The task is to find the biaxial strain in the (001) plane at which BaSrZrHfO6 (F-43m) has a volume per atom of 14.831 Å³, to within 0.040 Å³. The calculations use r2SCAN in VASP. Only the following settings are available for runs: -2, -1, 0, +1 and +2 %.

The first run, at -2 %, gives 13.944 Å³. Here stretching a crystal usually gives it more volume. With the value so far too low, that places the next run at 0 %, and the result there is 14.370 Å³. If the value changes linearly, the target lies at about +2.2 %. So we take +2 %, the nearest setting, and find 14.814 Å³. That is within the tolerance, and the search is complete.